**Search over biaxial strain in the (001) plane for the Young's modulus of CaS (rock salt)**

At which biaxial strain in the (001) plane does CaS (rock salt) have a Young's modulus of 109 GPa? Tolerance 1 GPa. Runs use PBEsol in Quantum ESPRESSO 7.5. We can compute at -1.5, -0.75, 0, +0.75 and +1.5 % and at no other settings.

Run 1, at 0 %, gives 103 GPa.

Too low. One run does not show which way to go. Second run at +1.5 %: 96 GPa.

From a straight line through the last two results: about -1.29 %. Nearest setting, -1.5 %, gives 109 GPa.

That is within the tolerance. We stop here.